# Matching a wanted ionisation energy among single layers

Which of 15 single layers has an ionisation energy of 5.4 eV, give or take 0.1 eV? To answer this, we calculate the ionisation energy of one candidate after another, using optB88-vdW in CP2K. The following table shows the mean nearest-neighbour distance for each candidate, as obtained in earlier calculations.

| candidate | mean nearest-neighbour distance (Å) |
|---|---|
| PbSe | 2.8409 |
| AlCuTe2 | 2.6985 |
| WMoBr4O4 | 2.0628 |
| Hf2TiS6 | 2.4853 |
| MoO3 | 1.7746 |
| PtS2 | 2.4114 |
| PtSeS | 2.4706 |
| ZrSnS4 | 2.5794 |
| MoO2 | 2.0470 |
| SbAsTe2Se | 2.9405 |
| InS | 2.5603 |
| BN | 1.4493 |
| Pb2SeS | 2.7699 |
| PdPtSe2S2 | 2.3222 |
| BiSbTe2Se | 3.0697 |

The choice of candidates is guided by earlier results for single layers, in which a larger mean nearest-neighbour distance mostly comes with a lower ionisation energy.

1. As a first candidate we take BN, which gives 6.0 eV.
2. Because the value is above the target, we look for a larger mean nearest-neighbour distance and take MoO3 (1.7746 Å). Its result is 8.7 eV.
3. Against our expectation, the result for MoO3 moved away from the target, a reminder that the mean nearest-neighbour distance is only a rough guide. The search continues. Because the value is above the target, we look for a larger mean nearest-neighbour distance and take BiSbTe2Se (3.0697 Å). Its result is 5.4 eV.

The search among the crystals is complete, since this one meets the target of 5.4 eV.